At which biaxial strain in the (0001) plane does the maximum zone-centre phonon frequency without LO shift of WMoSe4 (P-6m2) reach 342.4 cm⁻¹, within 0.9 cm⁻¹? This is answered by calculations with PET-MAD-S 1.6+D3(BJ) in UPET 0.3.1. The admissible settings are -1.5, 0, +1.5 and +3 %, and no values between them are computed.

A first calculation at −1.5 % gives 361.1 cm⁻¹. An extreme setting was used first, and the value it produced is above the target. Because no setting lies further out, the search proceeds inward to 0 %, which gives 354.6 cm⁻¹. A straight line through the last two runs reaches the target at about +2.8 %. The nearest available setting is +3 %, which gives 342.3 cm⁻¹. Since this value is within the tolerance, no further run is needed. In total, the search took three runs.